At which share of Ag replaced by Na does the density of AgCl (rock salt) come to 3.233 g/cm³, within 0.400 g/cm³? This is answered with PET-OMAD-S in UPET 0.3.1. The available runs are limited to 0, 25, 50 and 100 %.

The first run, at 50 %, gives 4.020 g/cm³. The value is too high. The direction is not yet known. A second run at 0 % gives 5.894 g/cm³. This step went in the wrong direction. A run on the other side, at 100 %, gives 2.198 g/cm³. The search ends without a match. 50 % and 100 % are adjacent settings, and their results bracket 3.233 g/cm³. Neither is close enough. 50 % comes closest, at 4.020 g/cm³. Between the two, a straight line crosses 3.233 g/cm³ at about 72 %.